Using PBE in GPAW, I calculate the band gap of 8 crystals of space group P-4m2 one at a time until one gives 0.453 eV within 0.050 eV. Before these calculations, the structures were relaxed with PBEsol.

For all candidates, the mean atomic mass is known in advance:

| candidate | mean atomic mass (u) |
|---|---|
| ScAlAs2 | 55.45 |
| SiC3 | 16.03 |
| ZrTi2SnO8 | 36.14 |
| MgCoTe2 | 84.61 |
| Nb2Co3Ru3 | 83.23 |
| Lu3Si2F | 100.01 |
| GaInAs2 | 83.60 |
| InAlSb2 | 96.33 |

My choice was guided by earlier results for crystals of space group P-4m2. In these, a higher mean atomic mass mostly comes with a smaller band gap. For MgCoTe2, the first candidate, I get 0.000 eV. Too low, so next comes ScAlAs2 with a lower mean atomic mass of 55.45 u, giving 0.874 eV. Too high, so next comes Nb2Co3Ru3 with a higher mean atomic mass of 83.23 u, giving 0.000 eV. The search ends here with no match. Judging by what I have computed and by the rule I followed, the mean atomic mass should lie between 55.45 u and 83.23 u. Among the candidates I have not yet tried, none lies there. Of all the crystals I did compute, ScAlAs2 came closest, with 0.874 eV.